I wanted to find out which of 13 crystals of three elements had a band gap of 3.299 eV, within 0.100 eV. The candidates were calculated one at a time with mTASK in VASP 6.6.1. Before these calculations, all structures had been relaxed with r2SCAN.

Before the search began, the mean atomic mass of each candidate was known. It is given below.

```
candidate,structure,mean atomic mass (u)
LiTaO2,P6_3/mmc,54.97
VNi4Mo,Pmmn,63.61
MoPbO4,I4_1/a,61.19
TlAgSe,Pnma,130.41
MgZn2O3,Cmc2_1,33.84
La3ZrO,Pm-3m,104.79
CuScO2,P6_3/mmc,35.12
Pb2Se3S,R-3m,113.90
Mg4SeO3,Pm-3m,28.02
Zr2WN3,P-3m1,68.05
Cu3AsS4,P-43m,49.23
CdHgS2,P4/mmm,94.28
Al2CO,I-42d,20.49
```

Earlier results for crystals of three elements showed that those with a higher mean atomic mass mostly had a smaller band gap, and this was used to guide the choice of candidates.

1. The first candidate was Pb2Se3S, with a calculated band gap of 0.153 eV.
2. To bring the value up, a candidate with a lower mean atomic mass was needed. The choice was LiTaO2, at 54.97 u, and its result was 2.370 eV.
3. A straight line through the last two results put the target at a mean atomic mass of about 30.28 u. Of the remaining candidates, Mg4SeO3 came closest, with 28.02 u, and it gave 6.046 eV.
4. From a straight line through the last two results, the target corresponded to a mean atomic mass of about 48.16 u. Among the candidates left, Cu3AsS4 was nearest at 49.23 u. Its result was 0.000 eV.
5. The last two results, joined by a straight line, pointed to a mean atomic mass of about 37.66 u. The next candidate was therefore CuScO2, with 35.12 u, and it gave 3.244 eV.

This crystal was therefore the one sought, found after five runs.